Our task is to find the biaxial strain in the (001) plane at which ZrHf2TiN4 (P2/m) has a density of 10.16 g/cm³, within 0.02 g/cm³. Calculations with PET-OMAD-S, run in UPET, will answer it. We can carry out runs at -1, 0, +1 and +2 % and at no other settings.

Our first calculation is made at 0 %. It gives 10.40 g/cm³. So far the value is too high. Physics gives a clear hint here: stretching a crystal usually lowers its density. Following that hint, we move to +1 % and obtain 10.28 g/cm³. Drawing a straight line through the last two results, we expect the target at roughly +2.0 %. We run at +2 %, the closest available setting, and obtain 10.17 g/cm³. That is close enough to the target of 10.16 g/cm³, so we stop.